Among 8 crystals of space group P3m1 that contain sulfur, a crystal is sought whose density equals 5.292 g/cm³, within 0.090 g/cm³. Each candidate is calculated in turn with PBE in VASP. For all candidates, the mean atomic mass is known already, as listed here.

```
candidate   mean atomic mass (u)
MnCdS2                     57.87
Zn2Cd2SeS3                 66.34
Zn5SnSe3S3                 64.89
RbLiS2                     39.13
LaYS3                      64.80
Zn8Te3Se4S                 78.36
LaLuS3                     82.01
Mg2TeS                     52.07
```

Among crystals of space group P3m1 that contain sulfur, a higher mean atomic mass has mostly gone with a higher density in earlier results. The choice of candidate follows this.

1. Calculation begins with Mg2TeS, which gives 3.055 g/cm³.
2. The value is below the target. Moving to a higher mean atomic mass, the search turns to LaLuS3 (82.01 u), which gives 5.559 g/cm³.
3. Joining the last two results by a straight line gives a mean atomic mass of roughly 78.82 u for the target. With a mean atomic mass of 78.36 u, Zn8Te3Se4S is the closest of those left, and its result is 5.133 g/cm³.

The search ended without a match. Based on the results gathered and the rule that guided the search, the wanted crystal was expected to have a mean atomic mass between 78.36 u and 82.01 u, yet none of the untried candidates fell within that range. The closest result was that of Zn8Te3Se4S, at 5.133 g/cm³.